Here we look for a crystal with an ionisation energy of 5.683 eV, within 0.100 eV, among 11 films with (101) faces. One candidate at a time is calculated with PBEsol using Quantum ESPRESSO 7.5.

Since the band gap of each candidate was calculated earlier, we can list it right away:

```
candidate       crystal structure                   film  band gap (eV)
ZrSiO4(101)                I4_1/a                 12.9 Å          3.626
In2CdSe4(101)               I-42m                 10.4 Å          1.007
CaWO4(101)                 I4_1/a                  4.7 Å          4.983
GeO2(101)                       –  7 Å, O at the surface          2.265
Bi2SO2(101)                I4/mmm                  7.3 Å          1.979
Zr4HfO10(101)                I4/m                  8.5 Å          3.909
BaZn2As2(101)              I4/mmm                 11.7 Å          0.338
KInTe2(101)                I4/mcm                  5.5 Å          1.831
Sc2BiBrO4(101)                  –  7 Å, O at the surface          2.831
Bi2TeO2(101)               I4/mmm                 11.4 Å          0.577
Bi2SeO2(101)               I4/mmm                  3.7 Å          1.689
```

Among films with (101) faces, those with a larger band gap have mostly shown a higher ionisation energy in earlier results. That rule guides the choice here.

Starting with GeO2(101), the calculation yields 7.324 eV. The value lies above the target. A crystal with a smaller band gap is therefore next: BaZn2As2(101), whose band gap is 0.338 eV. It gives 4.448 eV. Next, we draw a straight line through the last two results. It meets the target near a band gap of 1.165 eV, so we take In2CdSe4(101), the closest remaining candidate at 1.007 eV, and get 5.706 eV. This crystal matches the target, which ends the search after three runs.